## Density among crystals of space group P3m1 that contain silicon

The task is to find, among 11 crystals of space group P3m1 that contain silicon, one with a density of 2.9 g/cm³, within 0.1 g/cm³. Candidates are calculated one by one with PET-OMat-S in UPET 0.3.1.

The mean atomic mass of each candidate is already known:

| candidate | mean atomic mass (u) |
|---|---|
| SiC3 | 16 |
| HfSi2Ge3 | 75 |
| Si3Sn2Pb3 | 118 |
| Si5GeSn2 | 56 |
| MoSiC2 | 37 |
| NiPtSi3 | 68 |
| Si3GeSnC3 | 39 |
| Si2GeSn | 62 |
| SiGe6Sn5 | 88 |
| Li2ZnSi3 | 27 |
| Si5Ge7 | 54 |

For crystals of space group P3m1 that contain silicon, a higher mean atomic mass mostly goes with a higher density. We use this to pick the next candidate.

1. For Si5Ge7, the first candidate, the calculation gives 4.0 g/cm³.
2. The result is above the target. So the next pick is Li2ZnSi3, with a lower mean atomic mass of 27 u. It gives 2.9 g/cm³.

The result is within the tolerance. The search ends with this crystal.